I want the biaxial strain in the (0001) plane at which the volume per atom of Ge (P6_3/mmc) reaches 23.908 Å³, within 0.090 Å³. I calculate it with PBEsol in GPAW 26.7.0. Only -2.4, -1.2, 0, +1.2 and +2.4 % can be computed, so I stay with those.

Starting point 0 %. Result: 22.958 Å³. So far the result is too low. I know that stretching a crystal usually gives it more volume. That points to +2.4 %, and there I got 23.895 Å³. This result is within the tolerance, so no further runs are needed.